The goal is a crystal with an electron affinity of 5.41 eV, within 0.06 eV. The candidates are 9 single layers that contain selenium. We compute them one after another with r2SCAN in VASP 6.6.1.

For each candidate, the band gap is known from previous calculations. These values are shown below.

| candidate | band gap (eV) |
|---|---|
| Nb2WSe6 | 0.2 |
| AlGa3TeSeS2 | 1.5 |
| Sb2AsPSe8 | 0.7 |
| Zr2TeSeS2 | 0.3 |
| Pt2SnSe4S2 | 1.9 |
| Pd2Pt2TeSe4S3 | 1.5 |
| HfTiSe4 | 0.3 |
| Al3TeSeS | 2.1 |
| SnAsSe | 2.0 |

Earlier results for single layers that contain selenium show that a larger band gap mostly goes with a smaller electron affinity. This trend guides the choice of candidates.

AlGa3TeSeS2 is calculated first. The result is 3.90 eV. The result undershoots. A smaller band gap should help, so we take Nb2WSe6 (0.2 eV). It returns 5.41 eV. The target, 5.41 eV, is thus met by this crystal. In total the search took two runs.